Which of 15 crystals of three elements has a band gap of 0.85 eV, within 0.09 eV? We answer this by calculating candidates one by one with HSE03 in VASP. All structures were first relaxed with PBEsol and then used as they were.

Below we list the mean atomic mass of all candidates, which is already known.

```json
[
  {"candidate": "ScBN2", "structure": "R3m", "mean atomic mass (u)": 20.9},
  {"candidate": "WMoO6", "structure": "P2_1", "mean atomic mass (u)": 47.0},
  {"candidate": "Rb4MoS4", "structure": "P-43m", "mean atomic mass (u)": 62.9},
  {"candidate": "PdPtTe4", "structure": "P2_1/c", "mean atomic mass (u)": 135.3},
  {"candidate": "NbAg3S4", "structure": "P-43m", "mean atomic mass (u)": 68.1},
  {"candidate": "VWO5", "structure": "Amm2", "mean atomic mass (u)": 45.0},
  {"candidate": "KHgSb", "structure": "P6_3/mmc", "mean atomic mass (u)": 120.5},
  {"candidate": "HgPb4Se5", "structure": "I4/mmm", "mean atomic mass (u)": 142.4},
  {"candidate": "ZnSnO2", "structure": "P3m1", "mean atomic mass (u)": 54.0},
  {"candidate": "Al2SbP", "structure": "P-4m2", "mean atomic mass (u)": 51.7},
  {"candidate": "KMoS2", "structure": "P-1", "mean atomic mass (u)": 49.8},
  {"candidate": "ZrHfSe4", "structure": "Pc", "mean atomic mass (u)": 97.6},
  {"candidate": "AlB3As4", "structure": "P-43m", "mean atomic mass (u)": 44.9},
  {"candidate": "Hg2SeS", "structure": "P3m1", "mean atomic mass (u)": 128.1},
  {"candidate": "Cd4Se3S", "structure": "P3m1", "mean atomic mass (u)": 89.8}
]
```

Earlier results for crystals of three elements show that those with a higher mean atomic mass mostly have a smaller band gap. This guides the choice of the next candidate. The search opens with Rb4MoS4, whose band gap is 1.31 eV. Being above the target, this points to a higher mean atomic mass, so we try Cd4Se3S at 89.8 u. It yields 1.48 eV. Contrary to the rule of thumb, Cd4Se3S takes us further from the target. The mean atomic mass alone does not decide the outcome. Since the result is too high, we move to Hg2SeS, whose mean atomic mass of 128.1 u is higher. Its result is 0.00 eV. Joining the two most recent results by a straight line, the target should lie at a mean atomic mass of roughly 106.1 u. We therefore try ZrHfSe4 (97.6 u) and obtain 0.79 eV. This is the crystal that was sought, so the search ends here.